### Which number of layers gives the wanted mean nearest-neighbour distance for GeSe (Pnma)

The mean nearest-neighbour distance of GeSe (Pnma) should come to 2.5382 Å, within 0.0020 Å. The question is which number of layers achieves this. Runs with rev-vdW-DF2 in Quantum ESPRESSO 7.5 are used to find out. The search is limited to 1, 2, 3 and 4 layers. Runs cannot be made at any other setting.

The first run is at 2 layers. It gives 2.5527 Å. Too high so far. To find the direction, the next run is at 1 layer. The result is 2.5388 Å. That is close enough to 2.5382 Å. No further runs are needed.